Locating a crystal of specified minimum direct gap among crystals of three elements

Which of 11 crystals of three elements has a minimum direct gap of 1.34 eV, within 0.10 eV? The minimum direct gap is calculated for one candidate at a time with PBE+D3 in CP2K. The geometries were taken from an earlier relaxation with r2SCAN.

For all candidates the mean atomic mass is available in advance:

```
candidate  structure  mean atomic mass (u)
Li2SO4        P2_1/c                  15.7
Mg3SeS2           R3                  36.0
Al2InSb3        P3m1                  89.0
Ag3AsS3         C2/c                  70.7
LiNO3            R3m                  13.8
Zn4Te3Se       I-42m                  90.4
InAlN2            Cm                  42.5
Si6GeC5         P31m                  25.1
SiGeO4          P2_1                  27.5
MgZnO2          R-3m                  30.4
Cs2SnBr6       Fm-3m                  96.0
```

Earlier results for crystals of three elements show that those with a higher mean atomic mass mostly have a smaller minimum direct gap. This guides the choice of candidate. Si6GeC5 is taken first. Its minimum direct gap is 1.65 eV. The result exceeds the target. The next candidate is therefore MgZnO2, whose mean atomic mass is higher at 30.4 u, and it yields 2.26 eV. The value for MgZnO2 departs from the target rather than approaching it, so the mean atomic mass is only a partial guide. With the result above the target, InAlN2 follows, having a mean atomic mass of 42.5 u, which is higher. Its result is 1.26 eV. As the value meets the target of 1.34 eV within the tolerance, the search ends with this crystal.